We want to find the biaxial strain in the (111) plane at which Pd3Sn (Cu3Au type) has a volume per atom of 15.905 Å³, give or take 0.050 Å³. To get there, we run PET-OMAD-S in UPET 0.3.1. Keep in mind that the choices are -3, -1.5, 0, +1.5 and +3 %. We can't do a run at any other setting.

We start at 0 % and get 15.668 Å³. We know that stretching a crystal usually gives it more volume. With the current value too low, the sensible next step is +1.5 %, and that gives 15.927 Å³. So we're within the tolerance, and that ends the search. For the record, interpolation between the runs puts exactly 15.905 Å³ at about +1.37 %.